Objective: find the pressure at which the density of SrCaZr2O6 (Imm2) reaches 5.51 g/cm³ within 0.03 g/cm³. Each run is an LDA calculation in ABINIT. Runs are available only at the following settings: 0, 5, 10, 15 and 20 GPa.

Starting at 0 GPa, the result is 5.22 g/cm³. The current result is too low. It is known that pressure raises the density. Accordingly, 10 GPa is chosen next. Result: 5.50 g/cm³. The tolerance is met. No further runs are made.